We search 13 crystals that contain zinc for a formation energy of −0.38 eV/atom, within 0.08 eV/atom, running PBEsol in VASP for one candidate at a time.

For each candidate, the mean nearest-neighbour distance from earlier calculations is listed here.

| candidate | mean nearest-neighbour distance (Å) |
|---|---|
| Sr2ZnTeO6 (C2/m) | 2.07 |
| ZnBi2 (P6/mmm) | 3.17 |
| ZnCd3S4 (Amm2) | 2.42 |
| Mg3Zn5O8 (Pm) | 1.97 |
| ZnHg2SeS2 (Imm2) | 2.42 |
| ZnAg3 (Cu3Au type) | 2.83 |
| ZnCr4CoO8 (F-43m) | 1.97 |
| MgZnCdO3 (P-3m1) | 2.17 |
| MgZn2CdSe4 (Cm) | 2.49 |
| Zn4SiS6 (Cc) | 2.24 |
| Hf3Zn2Ga3Co (P-6) | 2.54 |
| ZnNiO2 (P3m1) | 1.93 |
| Zn4CoCu2Au (Pmmm) | 2.57 |

Among crystals that contain zinc, a larger mean nearest-neighbour distance has mostly gone with a higher formation energy in earlier results, and this guides which candidate we try.

The calculation for Sr2ZnTeO6, our first candidate, gives a formation energy of −2.12 eV/atom.

That's too low, so next is a crystal with a larger mean nearest-neighbour distance: ZnAg3, at 2.83 Å. It gives −0.04 eV/atom.

A linear estimate based on the last two results gives a mean nearest-neighbour distance of about 2.71 Å. The closest remaining candidate, Zn4CoCu2Au with 2.57 Å, gives −0.10 eV/atom.

That result is too high, so a crystal with a smaller mean nearest-neighbour distance comes next: ZnCd3S4, whose mean nearest-neighbour distance is 2.42 Å. It gives −0.65 eV/atom.

Following a straight line through the last two points, we look for a mean nearest-neighbour distance near 2.49 Å. That leads to MgZn2CdSe4 (2.49 Å), with a result of −0.76 eV/atom.

This step, to MgZn2CdSe4, went against the expected trend and away from the target. So the mean nearest-neighbour distance is only part of the picture, and the search continues. Because the result is too low, Hf3Zn2Ga3Co is calculated next. Its mean nearest-neighbour distance of 2.54 Å is larger, and it yields −0.41 eV/atom.

This crystal meets the target, and the search ends after six runs.